At which strain along [001] under uniaxial stress does the effective hole mass of LiLa4AuO8 (Cmmm) reach 3.865 mₑ, within 0.005 mₑ? Calculations with PBEsol in VASP answer this. Settings other than 0, +1.5, +3 and +4.5 % are not available.

At 0 %, the first result is 3.960 mₑ. With the first run at an extreme setting giving too high a value, the search can continue on one side only. It continues with +1.5 %, which gives 3.939 mₑ. The last step went the right way but not far enough, so the next run is at +3 %, further on. It gives 3.912 mₑ. The last two runs, joined by a straight line, reach the target at about +5.6 %. The run at +4.5 %, the nearest setting, yields 3.867 mₑ. The target 3.865 mₑ is met within the tolerance, which ends the search after four runs.